Which of 13 crystals that contain tellurium has an effective hole mass of 0.28 mₑ, within 0.06 mₑ? To answer this, the effective hole mass of one candidate after another is calculated with GLLB-SC in GPAW 26.7.0. Before these calculations, all structures were relaxed with rev-vdW-DF2. The table below gives the minimum direct gap of each candidate, taken from earlier calculations.

```
candidate	structure	minimum direct gap (eV)
Sn2BiSb3Te8	Pm	0.42
W3MoTe8	P-6m2	1.18
MoTeSe	P-3m1	1.44
GeBiSb3Te7	P3m1	0.44
Mo4Te7S	Cm	1.08
WMoTe4	P-3m1	1.20
Mo4Te5Se3	Pm	1.22
WTeSe	Pnnm	1.31
Mo2Te3S	P3m1	0.64
WMoTeSe3	P3m1	1.13
Ge2BiSb3Te8	Cm	0.41
Ge2Pb2TeSe3	Pm	1.00
YGe2SbTe5	P3m1	0.90
```

Previous work on crystals that contain tellurium indicates that a larger minimum direct gap usually accompanies a larger effective hole mass. This relation helps decide which candidate to try next. The search starts with W3MoTe8. Its calculated effective hole mass is 0.49 mₑ. The value is above the target. The next candidate therefore has a smaller minimum direct gap: Mo4Te7S, at 1.08 eV, gives 3.28 mₑ. Against the rule of thumb, Mo4Te7S gave a value further from the target. The minimum direct gap alone does not decide the outcome, and the search goes on. Since the last result is too high, Ge2BiSb3Te8 is chosen next for its smaller minimum direct gap of 0.41 eV. The calculation gives 0.32 mₑ. That value is close enough to the target of 0.28 mₑ, so this crystal is the one sought.